# Strain along [110] under uniaxial stress as a handle on the mean nearest-neighbour distance of SrHfO3 (I4/mcm)

We look for the strain along [110] under uniaxial stress that gives SrHfO3 (I4/mcm) a mean nearest-neighbour distance of 2.180 Å, within 0.001 Å, using HSE06 calculations in VASP. The settings that can be run are -1.5, -0.75, 0, +0.75 and +1.5 %, and nothing in between.

A first calculation at 0 % yields 2.176 Å. So far the result is too low, and it is known that stretching a crystal usually moves its atoms apart. The search therefore continues with +1.5 % and obtains 2.180 Å. That is close enough to 2.180 Å to lie within the tolerance, so the search stops after two runs.